Target minimum direct gap for Se (R-3): a search over pressure

Here the pressure is varied until the calculated minimum direct gap of Se (R-3) lies within 0.030 eV of 1.009 eV. All runs use PBEsol+D3+SOC in GPAW 26.7.0. These calculations start from structures relaxed in a preceding step with HSE06+D3. Runs are possible only at the following settings: 0, 1.5, 3 and 4.5 GPa.

A first calculation at 0 GPa yields 1.587 eV. With the starting setting at the edge of what is available and its result above the target, the search can only proceed in one direction. It moves to 1.5 GPa, where the calculation returns 1.299 eV.

A linear estimate based on the last two runs gives about 3.0 GPa, and the run at the nearest available setting, 3 GPa, results in 1.127 eV. Drawing a straight line through the two most recent results puts the target near 4.0 GPa, so the next run uses the closest available setting, 4.5 GPa, and obtains 1.022 eV. The result is within the tolerance, so the workflow accepts it and stops the search.